We look for the strain along [100] under uniaxial stress that brings the density of ZnCdSnO4 (Imma) to 6.729 g/cm³, allowing a deviation of 0.009 g/cm³. Each run uses PBEsol in VASP. Only the settings -4.5, -3, -1.5 and 0 % are available for the runs, so the answer has to be one of these.

At 0 %, the first calculation gives 6.670 g/cm³. The value so far is too low. Since stretching a crystal usually lowers its density, the next setting to try is -3 %, which gives 6.755 g/cm³.

A linear estimate based on the last two runs gives about -2.1 %. Running at the nearest setting, -1.5 %, yields 6.712 g/cm³. The search ends without a match. The results for -3 % and -1.5 %, which sit next to each other among the available settings, lie on either side of 6.729 g/cm³, and neither is within the tolerance. The best of them is -1.5 % with 6.712 g/cm³. A straight line between them meets the target near -2.1 %.